To establish the strain along [001] under uniaxial stress at which the minimum direct gap of ZrHf2SnO8 (P1) equaled 3.46 eV to within 0.01 eV, a series of LDA calculations was run in Quantum ESPRESSO. Structural relaxation had been performed beforehand with PBEsol. Only the settings 0, +0.8, +1.6 and +2.4 % were available for the calculations.

The first run, at 0 %, gave 3.34 eV. With the first result too low at an end of the available range, all remaining candidates lay on a single side. +0.8 % was tried next and gave 3.40 eV. A straight line through the last two runs reached the target at about +1.60 %. The nearest available setting, +1.6 %, gave 3.46 eV. This met the target of 3.46 eV within the tolerance, completing the search after three runs.